Among 9 crystals that contain yttrium, a volume per atom of 14.7 Å³, within 0.4 Å³, is sought. Each candidate is calculated in turn with PBE in VASP 6.6.1. The mean atomic mass of each candidate is already known:

| candidate | mean atomic mass (u) |
|---|---|
| YCr6Al2Ga4 (Immm) | 56.44 |
| LaYCuO4 (Aem2) | 50.77 |
| GdYAl2O6 (R32) | 39.61 |
| LaY3O6 (Pm) | 50.16 |
| Y5Al3O12 (P-1) | 35.87 |
| YNi4B4 (P4_2/nmc) | 40.77 |
| YFeB2 (Pnma) | 41.59 |
| Y2C (R-3m) | 63.27 |
| KYPt2P2 (Pmm2) | 96.69 |

The choice is guided by earlier results for crystals that contain yttrium: a higher mean atomic mass usually comes with a larger volume per atom. First candidate: GdYAl2O6. Its volume per atom comes out as 10.5 Å³. The value lies below the target, so YCr6Al2Ga4 is chosen for its higher mean atomic mass, 56.44 u. It yields 14.7 Å³. The result is within the tolerance. This crystal is the one sought, found after two runs.